This brief records a search for the biaxial strain in the (110) plane that brings the volume per atom of LaMg (CsCl type) to 30.694 Å³, to within 0.050 Å³, using PBE as implemented in VASP. The admissible settings are limited to -1, -0.5, 0, +0.5 and +1 %.

The run at 0 % returns 31.175 Å³. At this stage the result is too high. It is known that stretching a crystal usually gives it more volume. The search therefore moves to −1 %, where the value is 30.693 Å³.

This lies within the tolerance, and the search ends here. By interpolation, a value of precisely 30.694 Å³ corresponds to roughly −0.998 %.